### Screening of crystals of space group C2/c that contain oxygen by density

A density of 3.766 g/cm³, within 0.100 g/cm³, is the target of this search among 11 crystals of space group C2/c that contain oxygen. For each candidate, the density is obtained from a separate r2SCAN calculation in VASP.

The mean atomic mass of each candidate is already known and is listed in the following table.

| candidate | mean atomic mass (u) |
|---|---|
| Al2Ge2O7 | 28 |
| CaMgSi2O6 | 22 |
| CaPb2O5 | 67 |
| LiNbO3 | 30 |
| CdSi2SnO6 | 38 |
| Sc2Ge2O7 | 32 |
| Al4CdO7 | 28 |
| CsLuC2O6 | 43 |
| Li2PbO2 | 51 |
| Si2GeO6 | 25 |
| BaSrZrHfO6 | 59 |

For crystals of space group C2/c that contain oxygen, it is known from earlier results that a higher mean atomic mass is mostly accompanied by a higher density. This trend is used to select the next candidate.

1. The calculation of Sc2Ge2O7 is carried out first and gives 4.181 g/cm³.
2. The last result exceeds the target. A candidate with a lower mean atomic mass is therefore calculated: Al4CdO7 (28 u), which yields 3.771 g/cm³.

The target is thereby met within the tolerance, and this crystal is taken as the one looked for.